At which share of S replaced by Cl does NbS2 (R3m) reach a lattice parameter c of 17.62 Å, within 0.01 Å? This is determined by calculations with PBE+D3(BJ) in GPAW 26.7.0. The permitted settings are 0, 4.17, 7.14 and 12.5 %. No other values can be requested.

The first run, at 7.14 %, gives 17.74 Å. The result is too high. A second point at 0 % is needed to establish the direction. It gives 17.62 Å. This value meets the target within the tolerance, and the search is finished after two runs.